Question: at which biaxial strain in the (001) plane does the mean nearest-neighbour distance of Sr2HfTiO6 (Fm-3m) reach 2.1213 Å, within 0.0030 Å? The answer is obtained from PET-OMAD-S calculations in UPET. Calculations are available only at -2, -1, 0, +1 and +2 %.

An initial calculation at 0 % gives 2.1309 Å. It is known that stretching a crystal usually moves its atoms apart. As the value so far is too high, the search continued with -2 %. The result was 2.1001 Å. A straight line through the last two results puts the target near -0.6 %. At -1 %, the nearest setting available, the value is 2.1154 Å. The target 2.1213 Å lies between the results for -1 % and 0 %, which are adjacent settings. Neither is within the tolerance. Of the two, -1 % is closer (2.1154 Å). A straight line between them gives about -0.6 % for the target.